For TiZnO3 (R-3), the biaxial strain in the (0001) plane is sought at which the electronic permittivity equals 5.39, with a tolerance of 0.01. The values are obtained from calculations with r2SCAN+D3(BJ)-ATM in the unnamed code. The set of permitted settings comprises -1.2, 0, +1.2 and +2.4 % and nothing beyond these.

The first run, at 0 %, gives 5.32. The value falls short of the target, but one run gives no indication of the direction to take. A second run at +1.2 % gives 5.35. According to a linear estimate from the last two runs, the target lies at about +2.8 %. The calculation is carried out at +2.4 %, the nearest available setting, and produces 5.39. The target is thereby reached within the tolerance, and the search closes after three runs.